Goal: the pressure at which the mean nearest-neighbour distance of TiSiGe (Fdd2) reaches 2.5443 Å, within 0.0010 Å. Calculations use PET-OMAD-S in UPET. The available settings are 0, 1.5, 3 and 4.5 GPa. No others can be run.

At 0 GPa, the first calculation gives 2.5682 Å. Current value: too high. Since pressure usually brings the atoms closer together, the search moves toward 1.5 GPa. The run at 1.5 GPa gives 2.5600 Å. The last two points on a straight line give about 4.4 GPa for the target. The run goes to 4.5 GPa, the nearest option, and gives 2.5447 Å. This lies within the tolerance. The search ends.